The aim was to find the thickness of a film with (110) faces at which the ionisation energy of GaAs (zinc blende) reached 5.022 eV, within 0.005 eV. Calculations with optB88-vdW in CP2K 2026.2 were used to answer this. Before these calculations, the structures had been relaxed with PBE. The set of settings at which runs could be made was restricted to 4.1, 10.2, 16.3 and 22.4 Å.

The search began at 22.4 Å, which gave 5.010 eV. The first run sat at one end of the range of settings and fell short of the target. With settings left on one side only, 10.2 Å was chosen next. It gave 5.052 eV. The target lay between the results at 10.2 Å and 22.4 Å, so the next run was made at 16.3 Å, between the two. It gave 5.022 eV. This value was accepted as within the tolerance, which ended the search.